# Finding the biaxial strain in the (111) plane that gives SrTiO3 (cubic perovskite) a chosen band gap

Our target is a band gap of 2.170 eV for SrTiO3 (cubic perovskite), with a tolerance of 0.005 eV. The setting we vary is the biaxial strain in the (111) plane, and each run uses r2SCAN in VASP. The available settings are -4.5, -3, -1.5 and 0 %. Calculations at any other setting cannot be requested.

We start at 0 % and obtain 2.263 eV. With the first result too high and the first setting already at the edge of the range, there is only one direction left to search. Running -3 % next gives 2.228 eV.

The last step went the right way but not far enough, so the next run is at -4.5 %, further on. It gives 2.167 eV. With that, the target is reached within the tolerance and the workflow stops. Exactly 2.170 eV would correspond to about -4.43 %, interpolated between the runs.